### Biaxial strain in the (010) plane needed for a given density of HfSi2GeO8 (Pm)

This search looks for the biaxial strain in the (010) plane at which HfSi2GeO8 (Pm) has a density of 6.58 g/cm³, within 0.02 g/cm³. Each run uses PET-OMAD-S in UPET 0.3.1. Runs are available only at -1.5, 0, +1.5 and +3 %.

The search starts at +1.5 %. The result is 6.32 g/cm³. So far the result is too low. Because stretching a crystal usually lowers its density, the search moved to 0 %. That run gave 6.45 g/cm³. A linear estimate from the last two runs puts the target near -1.5 %. The closest setting is -1.5 %, which gives 6.58 g/cm³. This value lies close enough to the target of 6.58 g/cm³. The search is complete.